## The band gap of crystals of four elements: looking for a match

The task is to find, among 12 crystals of four elements, a crystal with a band gap of 5.939 eV give or take 0.200 eV. We work through the candidates one by one, using HSEsol in VASP. Before these calculations, all structures were relaxed with PBEsol. The mean atomic mass of the candidates is already available and is listed here.

```
candidate           mean atomic mass (u)
Y2AlGaO6 (P-6m2)                    37.1
Al3AsP2O12 (C2)                     22.8
GaTlSeS (Fmmm)                      96.3
ZnSn4Te4Se (R3m)                   113.0
KZrPBr2 (P-6m2)                     64.2
YAgSO (Pmm2)                        61.2
Mg2HfTiO6 (P4/mmm)                  37.1
KCu6AgO4 (R-3m)                     49.4
Cu4BiSb3S8 (Pm)                     67.8
TiSiN2O (Cc)                        24.0
ZrCu2PbS4 (Pm)                      69.2
Hg6Te3SeS2 (P31m)                  144.1
```

For crystals of four elements, earlier results point to an opposite trend: a higher mean atomic mass mostly means a smaller band gap. That trend guides our choice.

The first candidate is Hg6Te3SeS2, and its band gap comes out at 0.000 eV. Too low. The next candidate should have a lower mean atomic mass, so we pick KCu6AgO4, with 49.4 u, and get 2.348 eV. The value lies below the target, so we turn to Al3AsP2O12, whose mean atomic mass of 22.8 u is lower. It comes out at 6.368 eV. From a straight line through the previous two results, the target should sit at a mean atomic mass near 25.6 u. The best match left is TiSiN2O, whose mean atomic mass is 24.0 u, and it gives 3.733 eV. At this point the search has run out of candidates. Based on what we have computed and on the rule we followed, a crystal with a mean atomic mass between 22.8 u and 24.0 u is what we need, yet no untried candidate has one. Of everything computed in four runs, Al3AsP2O12 came closest with 6.368 eV.